This section reports on a search for the pressure at which Cd5Te3Se2 (I-4m2) attains a density of 5.643 g/cm³, with a tolerance of 0.020 g/cm³. All runs use PBE in VASP. Runs are possible at 0, 1, 2, 3 and 4 GPa and at no other settings.

The initial run was made at 1 GPa and produced 5.591 g/cm³.

The value obtained so far is too low. Since pressure raises the density, the next run was made at 3 GPa, which gives 5.829 g/cm³.

The target is bracketed by the runs at 1 GPa and 3 GPa. An intermediate setting, 2 GPa, gives 5.714 g/cm³.

Although the target of 5.643 g/cm³ lies between the results of the neighbouring settings 1 GPa and 2 GPa, neither result is within the tolerance, and the search concludes here. The closest is 1 GPa, with 5.591 g/cm³. A linear estimate between the two results puts the target near 1.4 GPa.